Goal: a lattice parameter a of 3.250 Å for W3MoSe8 (Pmm2), within 0.003 Å, by adjusting the pressure. All runs use PBE+D3(BJ) in VASP. Calculations can be run at 0, 1.5, 3 and 6 GPa, but not at values in between or beyond these.

The first run, at 0 GPa, gives 3.280 Å.

So far the result has been too high. Pressure usually shortens the lattice parameters, which is why I chose 3 GPa for the next run. The result was 3.249 Å.

This result is close enough to the target of 3.250 Å, and I end the search after two runs.

Exactly 3.250 Å would lie at about 2.90 GPa, interpolated between the runs.